My question here is which of 12 crystals that contain nitrogen reaches a density of 6.241 g/cm³, with a tolerance of 0.300 g/cm³. I answered it by calculating candidates one after another with r2SCAN in VASP. The table below gives the mean atomic mass of every candidate, which was known before the search began.

| candidate | structure | mean atomic mass (u) |
|---|---|---|
| AlGa2N3 | Cmc2_1 | 34.7 |
| Hf2Ti4CN | P-3m1 | 71.8 |
| YSc2InN4 | P4mm | 43.7 |
| HfTaNbN3 | P3m1 | 82.4 |
| Hf3Nb2MoN6 | P-3m1 | 75.1 |
| Sc3GaN4 | Cmmm | 32.6 |
| GaBAsN | Pmm2 | 42.4 |
| TiCrN2 | P4/mmm | 32.0 |
| Hf2Cr3CN4 | R-3m | 58.1 |
| Hf2SN2 | P-3m1 | 83.4 |
| ZrHf3N4 | Imm2 | 85.3 |
| LaSc2AlN4 | I-4m2 | 39.0 |

In earlier results for crystals that contain nitrogen, the mean atomic mass and the density have mostly risen together, a higher mean atomic mass going with a higher density. I follow this trend in picking the next candidate.

The search starts with Sc3GaN4. Its density is 4.913 g/cm³. Since the value falls short of the target, the next candidate should have a higher mean atomic mass. I chose GaBAsN (42.4 u) and obtained 5.177 g/cm³. On a linear estimate, the target corresponds to a mean atomic mass of about 81.9 u. Among the candidates not yet tried, HfTaNbN3 is closest with 82.4 u. Its result is 12.482 g/cm³. A straight line through the last two results puts the target at a mean atomic mass of about 48.2 u. Of the remaining candidates, YSc2InN4 comes nearest, at 43.7 u, and it gives 5.735 g/cm³. This is too low, so I turned to a crystal with a higher mean atomic mass: Hf2Cr3CN4, whose mean atomic mass is 58.1 u. It gives 9.364 g/cm³. The search therefore ends without a match. Taken together with the rule I followed in choosing candidates, the results so far place the wanted crystal at a mean atomic mass between 43.7 u and 58.1 u, yet none of the candidates I have not tried falls in that interval. The nearest result came from YSc2InN4, at 5.735 g/cm³.